At which isotropic strain does the volume per atom of BeSe (zinc blende) reach 18.64 Å³, to within 0.10 Å³? Calculations with PBE in the unnamed code are used to find out. The choice of settings is limited to -3, -2.5, -2, -1, -0.5, 0, +1, +2, +2.5 and +3 %, and no further values can be calculated.

A first calculation at 0 % yields 17.35 Å³. So far the result is too low. Given that a stretched lattice has more volume per atom, the setting on the side indicated is +1 %, and it yields 17.88 Å³. From the last two runs, a linear estimate places the target near +2.43 %. The run at +2.5 %, the nearest available, yields 18.68 Å³. That is close enough to the target to count, and the search ends here.